## Minimum direct gap of ScAlCl6 (single layer) as a function of biaxial strain in its plane

Target: a minimum direct gap of 4.368 eV for ScAlCl6 (single layer), within 0.004 eV. Setting: biaxial strain in its plane. Method: SCAN in VASP 6.6.1. The available settings are limited to 0, +0.75, +1.5 and +3 %.

Run one is at 0 % and comes out at 4.403 eV. Run one used an extreme setting, and its value was too high. That leaves settings on one side only, and +1.5 % comes next, giving 4.361 eV.

The results at 0 % and +1.5 % bracket the target. A run at +0.75 %, between them, gives 4.380 eV. None of the available settings works. Results for +0.75 % and +1.5 % lie on either side of 4.368 eV, and there is no setting in between. Of the two, +1.5 % is closer at 4.361 eV, and a straight-line estimate reaches 4.368 eV at about +1.22 %.